Among 11 crystals that contain mercury, one with a density of 5.122 g/cm³ within 0.300 g/cm³ is sought. The calculations use r2SCAN in GPAW 26.7.0, one candidate at a time.

The table gives the known mean atomic mass of every candidate.

| candidate | structure | mean atomic mass (u) |
|---|---|---|
| Hg4Se3S | P-43m | 133.9 |
| Li2HgSiTe4 | I-42m | 94.1 |
| Mg5HgO6 | P4/mmm | 34.8 |
| CdHgTeSe | P3m1 | 129.9 |
| ScAuHg2 | Heusler | 160.8 |
| HgZnTe2 | R3m | 130.3 |
| GaCuHg2Te4 | I-4 | 130.6 |
| Hg4Te2SeS | P3m1 | 146.1 |
| HgPt3 | Cu3Au type | 196.5 |
| Ga2HgTe4 | I-4 | 121.5 |
| GaHgSe2 | R-3m | 107.1 |

Earlier results for crystals that contain mercury show that those with a higher mean atomic mass mostly have a higher density. This guides the choice among the candidates.

A first calculation on Hg4Te2SeS yields 7.637 g/cm³.

Too high. Next is CdHgTeSe, whose mean atomic mass of 129.9 u is lower, with a result of 6.705 g/cm³.

Next, GaHgSe2 is chosen, since its mean atomic mass of 107.1 u lies nearest to the 102.4 u given by a straight line through the last two results. It gives 8.135 g/cm³.

The result for GaHgSe2 moved away from the target, against the rule of thumb, so mean atomic mass is not all that counts. The search goes on. Since the result is above the target, Li2HgSiTe4 is chosen next for its lower mean atomic mass of 94.1 u. Its result is 5.093 g/cm³.

With this result the crystal that was looked for has been found.